I ran GFN1-xTB in tblite to find the pressure at which BP (wurtzite) reaches a lattice parameter c of 5.3107 Å. The tolerance was 0.0080 Å. Any run would have to use one of 0, 4, 8 and 16 GPa.

The first run, at 0 GPa, gives 5.3362 Å. Right now the value is too high. Since pressure usually shortens the lattice parameters, I moved to 4 GPa. The value there is 5.2967 Å. So there is no setting that works. 5.3107 Å lies between what 0 GPa and 4 GPa give, and they are adjacent. Both results are outside the tolerance. Of the two, 4 GPa is closer at 5.2967 Å. A straight-line estimate gives about 2.6 GPa for the target.